## A search over crystals of space group P-6m2 that contain palladium for a given density of states near the Fermi level

Which of these 8 crystals of space group P-6m2 that contain palladium has a density of states near the Fermi level of 1.070 states/eV per atom, within 0.030 states/eV per atom? To find out, I calculate the density of states near the Fermi level for one candidate at a time with PW91 in FLEUR MaX-R8.1. Before these calculations, the structures had been relaxed with PBEsol. Here are the candidates with their mean atomic masses, which are known in advance:

```
candidate  mean atomic mass (u)
Co2Pd                        75
CuPd2Bi                     121
Pd4SiGe                      88
Ni2Pd                        75
Fe2Pd                        73
CuPd2Sn                      99
CuPd2Sb                     100
InCuPd2                      98
```

The choice was guided by earlier results for crystals of space group P-6m2 that contain palladium, where those with a higher mean atomic mass mostly had a lower density of states near the Fermi level.

First came InCuPd2. Its density of states near the Fermi level came out at 0.188 states/eV per atom. The result lies below the target. The next candidate was Fe2Pd, with a lower mean atomic mass of 73 u, and it gave 1.082 states/eV per atom. That matches the target of 1.070 states/eV per atom within the tolerance, so this is the crystal I was looking for. It took two runs to find it.